## NbN (WC type): adjusting biaxial strain in the (0001) plane to reach a wanted volume per atom

At what biaxial strain in the (0001) plane does the volume per atom of NbN (WC type) come to 10.827 Å³, within 0.030 Å³? Calculations with PBEsol in Quantum ESPRESSO 7.5 will settle this. It is worth stating the constraint explicitly: the only settings available for runs are -1, 0, +1 and +2 %.

At 0 %, the starting point, the result is 10.644 Å³. The value so far is too low. Since stretching a crystal usually gives it more volume, the next setting should lie on the side this indicates, and so we take +2 %, which gives 10.998 Å³. A linear estimate from the last two runs puts the target at roughly +1.0 %. The nearest setting is +1 %, which gives 10.820 Å³. This is within the tolerance, and the search is complete after three runs.

For reference, all of these runs are collected here in the order they were carried out.

| strain (%) | volume per atom (Å³) |
|---|---|
| 0 | 10.644 |
| 2 | 10.998 |
| 1 | 10.820 |